Here's the question. At what biaxial strain in the (001) plane does the density of Ba2TiSnO6 (P4/mmm) reach 6.54 g/cm³, within 0.01 g/cm³? We answer it with r2SCAN calculations in VASP. The choices are 0, +1, +2 and +3 %. Those are the only settings we can run.

Let's begin at +2 %. We get 6.45 g/cm³. Our value is too low. Because stretching a crystal usually lowers its density, the next step is 0 %. It gives 6.62 g/cm³. A linear estimate from the last two runs says about +0.9 %. Closest available is +1 %. It gives 6.54 g/cm³. That is within the tolerance. We stop here.